At which biaxial strain in its plane does the electron affinity of SnSeS (single layer) reach 5.402 eV, within 0.007 eV? I answer this with r2SCAN+D3(BJ)-ATM calculations in the unnamed plane-wave code. I can give results for 0, +0.75, +1.5 and +3 % only, since these are the settings at which runs are possible.

I start at 0 %, which gives 5.272 eV. The first run uses the setting at one end of the range and gives a value that is too low. Only settings on one side remain, so +1.5 % comes next. It gives 5.343 eV.

Drawing a straight line through the last two results, I expect the target at about +2.75 %. At +3 %, the nearest setting, I get 5.407 eV. This result is within the tolerance, which ends the search after three runs.